How the share of Mg replaced by Cu can be chosen to give MgO (rock salt) a required density

This section shows how the share of Mg replaced by Cu needed for a density of 7.258 g/cm³ in MgO (rock salt) can be found by calculation. We accept a deviation of 0.200 g/cm³ and use r2SCAN in GPAW. The available settings are limited to 0, 25, 50, 75 and 100 %, and the answer must be sought among these.

A first calculation is made at 75 %. The result is 6.241 g/cm³. So far the result is too low. To find out which direction raises it, we try 25 % and obtain 4.472 g/cm³. Since the last step took us further from the target, we try 100 %, on the opposite side. The result is 7.122 g/cm³. The result meets the target of 7.258 g/cm³ within the tolerance, and no further runs are needed.

All of the calculations described above are gathered below, listed in the order in which they were made.

| share replaced (%) | density (g/cm³) |
|---|---|
| 75 | 6.241 |
| 25 | 4.472 |
| 100 | 7.122 |